## Determining the strain along [111] under uniaxial stress that yields a target mean nearest-neighbour distance in Sn (diamond)

This section seeks the strain along [111] under uniaxial stress for which Sn (diamond) attains a mean nearest-neighbour distance of 2.8405 Å, allowing a deviation of 0.0010 Å. The mean nearest-neighbour distance is calculated with PBEsol using VASP. Runs were possible at -1.5, 0, +1.5 and +3 % only, and the discussion below is confined to these settings.

The search begins at 0 %, where the result is 2.8317 Å. At +3 %, the calculation gives 2.8409 Å. This setting was selected because the preceding value was too low and because stretching a crystal usually moves its atoms apart. The result agrees with the target of 2.8405 Å to within the tolerance, so no further runs are required.